We want the volume per atom of La2SO2 (P-3m1) to be 20.170 Å³, within 0.030 Å³. The question is which biaxial strain in the (0001) plane gives this. Calculations with PBE+D3(BJ) in SIESTA 5.4.2 answer it. Only the following settings can be computed: 0, +0.8, +1.6 and +2.4 %.

We start at 0 %. The result is 19.642 Å³. We have a value that is too low. It is known that stretching a crystal usually gives it more volume. This points to +1.6 % as the next setting. That run gives 19.998 Å³. By a linear estimate, the target is reached at about +2.37 %. We take +2.4 %, the nearest setting. The run gives 20.168 Å³. The target of 20.170 Å³ is reached within the tolerance. The search ends after three runs.